# The biaxial strain in the (0001) plane required for a set density in CdSnBiSb (R3m)

For CdSnBiSb (R3m), the density depends on the biaxial strain in the (0001) plane. Using PBEsol in VASP 6.6.1, we search for the biaxial strain in the (0001) plane that gives 6.497 g/cm³, within 0.008 g/cm³. Consider only -0.75, 0, +0.75 and +1.5 %, since runs at any other setting are not possible here.

The run at 0 % returns 6.545 g/cm³. The current result is too high. It is known that stretching a crystal usually lowers its density. The search therefore moves to +0.75 %, which gives 6.492 g/cm³. The result is within the tolerance of the target value, so no further run is needed. The search took two runs.